The target is a lattice parameter a of 5.294 Å for LiLaTi2O6 (I-42m), within 0.005 Å. To find the pressure that gives it, runs with PBEsol in VASP 6.6.1 were made. Calculations can only be run at 0, 3, 6 and 9 GPa.

The search begins at 3 GPa, which gives 5.327 Å. It is known that pressure usually shortens the lattice parameters. As the current value is too high, the next setting is 9 GPa, and it gives 5.262 Å. From a linear estimate through the last two runs, the target lies at about 6.0 GPa. The closest setting, 6 GPa, gives 5.294 Å. This lies within the tolerance, and the search ends here.